The question is at which biaxial strain in the (001) plane the band gap of BaSn2PbO6 (Amm2) reaches 2.851 eV, within 0.010 eV. Calculations with HSE06 in VASP 6.6.1 answer it. The crystal structures had been relaxed with PBEsol before these calculations. The set of accessible settings is limited to -1, -0.5, 0, +0.5 and +1 %.

Run 1: +0.5 %. Result: 2.633 eV.

The value falls short of the target. One result does not fix the direction. A second run at −0.5 % yields 2.816 eV.

The target is still ahead in the same direction. The run at −1 % gives 2.846 eV.

This lies within the tolerance. The search ends after three runs.